**Tuning the electron affinity of CdTe (zinc blende) by thickness of a film with (110) faces**

This search concerned the thickness of a film with (110) faces needed for CdTe (zinc blende) to reach an electron affinity of 3.5 eV, within 0.1 eV. The electron affinity was calculated with PBE+D3(BJ), using VASP 6.6.1. Relaxation of the crystal structures had been carried out beforehand with PBE. Runs were possible at 4.7, 7, 9.4 and 11.7 Å and at no intermediate or further settings.

The search began at 11.7 Å, which gave 4.0 eV. At the outermost setting the value was too high. This left the settings on one side only, and of these 7 Å was taken next. It gave 3.8 eV. The change had been in the right direction but too small, so 4.7 Å was tried next and gave 3.5 eV. The search was therefore finished, having reached 3.5 eV within the tolerance.